# Choice of a crystal with a prescribed band gap from crystals of space group I-4 that contain sulfur

To find which of 11 crystals of space group I-4 that contain sulfur has a band gap of 0.8 eV within 0.1 eV, I calculated the candidates one by one using VASP at the r2SCAN+rVV10 level. Before these calculations, I relaxed the crystal structures with r2SCAN.

Below, each candidate is listed with its mean atomic mass, which is already known.

```
candidate  mean atomic mass (u)
GaCuHg2S4                    83
MgHg4S5                      99
ZnAl2S4                      35
ZnGa2S4                      48
Ga2CuAuS4                    66
ZnIn2S4                      60
TiSnS4                       49
ZnAlGaS4                     41
MoSnS4                       57
ZnAu2SnS4                    88
Al2CuAuS4                    55
```

Among crystals of space group I-4 that contain sulfur, a higher mean atomic mass has mostly gone with a smaller band gap in earlier results. This guided the choice of candidates. A first calculation for MgHg4S5 gave 0.5 eV. The value was too low. ZnAu2SnS4 has a lower mean atomic mass (88 u) and gave 0.0 eV. The result for ZnAu2SnS4 moved away from the target, against the rule of thumb, so the mean atomic mass is not all that counts. To bring the value up, I chose GaCuHg2S4, whose mean atomic mass is lower at 83 u. Its result was 0.2 eV. A straight line through the last two results put the target at a mean atomic mass of about 68 u. Of the remaining candidates, Ga2CuAuS4 came nearest (66 u) and gave 0.8 eV. This crystal is the one that was sought, and the search ended after four runs.